# Biaxial strain in the (10-10) plane and the mean nearest-neighbour distance of NbVPC (P-6m2)

The task is to find the biaxial strain in the (10-10) plane at which the mean nearest-neighbour distance of NbVPC (P-6m2) reaches 2.179 Å, within 0.002 Å. PBEsol calculations in GPAW provide the answer. The setup permits calculations at -2.4, -1.6, -0.8 and 0 % and at no other settings.

We start at 0 % and obtain 2.211 Å. The current result is too high, and stretching a crystal usually moves its atoms apart. The search therefore tries -1.6 % next and obtains 2.189 Å.

The straight line through the two latest runs hits the target at about -2.33 %. We take -2.4 %, the nearest setting, and obtain 2.179 Å. That result meets the tolerance, and the search ends after three runs.